The goal is the biaxial strain in the (010) plane that brings the volume per atom of MgZnO2 (Cm) to 12.411 Å³, with a tolerance of 0.020 Å³. The runs use MACE-MPA-0 in MACE. The search is limited to the settings -1, 0, +1 and +2 %.

At 0 %, the first calculation yields 12.286 Å³.

The value so far is too low. Since stretching a crystal usually gives it more volume, the search moves to +1 %, which gives 12.413 Å³.

The result matches the target of 12.411 Å³ within the tolerance, and the search stops after two runs.